Using GPAW with PBE0@PBE, the band gap is calculated for one candidate at a time, to find which of 8 crystals that contain indium has a value of 2.660 eV, within 0.070 eV. A separate method, r2SCAN, was used to relax the crystal structures before these calculations were made.

Before the search starts, the mean atomic mass of each candidate is known. The values are given below.

<table>
<tr><th>candidate</th><th>structure</th><th>mean atomic mass (u)</th></tr>
<tr><td>ZnAlInO4</td><td>Imma</td><td>38.7</td></tr>
<tr><td>In2AsP</td><td>Cm</td><td>83.9</td></tr>
<tr><td>AlGaInAsP2</td><td>Cm</td><td>58.1</td></tr>
<tr><td>AlIn4As4P</td><td>Cm</td><td>81.7</td></tr>
<tr><td>AlGa3In2As6</td><td>Cm</td><td>76.3</td></tr>
<tr><td>Al3InP4</td><td>Pm</td><td>40.0</td></tr>
<tr><td>AlGaIn2P4</td><td>Cm</td><td>56.3</td></tr>
<tr><td>GaInS3</td><td>Cc</td><td>56.1</td></tr>
</table>

Among crystals that contain indium, the band gap has mostly been found to decrease as the mean atomic mass becomes higher in earlier results, so this helped decide which candidate to try next.

For the first candidate, GaInS3, the calculated band gap is 3.098 eV. The result lies above the target, so AlGaInAsP2 is tried next, as its mean atomic mass is higher (58.1 u). It gives 2.445 eV. The value is too low. The next choice is therefore AlGaIn2P4, which has a lower mean atomic mass of 56.3 u, and its result is 2.651 eV. With this value inside the tolerance, this crystal is the one that was looked for.